For Ti3Co3SiGe2 (P-62m), I want the strain along [11-20] under uniaxial stress that puts the volume per atom at 13.317 Å³, within 0.008 Å³. The runs use PET-OMat-S in UPET 0.3.1. I could only run the calculations at -3, -2, -1 and 0 %.

My first run is at 0 % and yields 13.469 Å³. Because stretching a crystal usually gives it more volume and the current value is too high, the next setting to try is -1 %. It gives 13.415 Å³. A linear estimate from the last two runs puts the target near -2.8 %, so I run at -3 %, the closest available setting. It gives 13.313 Å³. That is close enough to the target of 13.317 Å³, and the search ends here.